Goal for Hf2WMoN4 (C2/m): find the pressure at which its density reaches 13.645 g/cm³, within 0.009 g/cm³. We calculate this with PBEsol in Quantum ESPRESSO 7.5. The available settings are limited to 0, 1.5, 3 and 4.5 GPa, and the answer must be sought among these.

Starting point 0 GPa, result 13.457 g/cm³. The value so far is too low. Since pressure raises the density, the next run uses 1.5 GPa, which gives 13.521 g/cm³. The linear estimate says about 4.4 GPa. We ran the nearest available setting, 4.5 GPa, and got 13.644 g/cm³. Close enough to 13.645 g/cm³, so we're done.